Which of 12 crystals of space group Pm has a mean nearest-neighbour distance of 2.3780 Å, within 0.0300 Å? The candidates were calculated one at a time with PBE in the unnamed code to answer this. The following table gives the known mean atomic mass of each candidate.

| candidate | mean atomic mass (u) |
|---|---|
| TaSi3Ge2C2 | 54.3 |
| ScAl2InN4 | 33.7 |
| Al2Ga2SbAs3 | 67.5 |
| Cs7K5In2As6 | 90.3 |
| Zn6Be4Te6SeS3 | 68.5 |
| Si4GeSnC2 | 41.0 |
| GeSnPb2Cl8 | 74.1 |
| Mn3FeAs4 | 65.0 |
| Al2GaIn2P5 | 50.8 |
| PdPt5Si5Ge | 107.9 |
| Ta2NbVO10 | 47.6 |
| Ni3PdSi2Ge2 | 60.5 |

Earlier results for crystals of space group Pm show that those with a higher mean atomic mass mostly have a larger mean nearest-neighbour distance, and this guided the choice of candidates. Starting with Al2Ga2SbAs3, the calculation yields 2.5088 Å. The value is too high, which points to a crystal with a lower mean atomic mass, and Mn3FeAs4, whose mean atomic mass is 65.0 u, yields 2.3552 Å. This crystal meets the target within the tolerance and ends the search.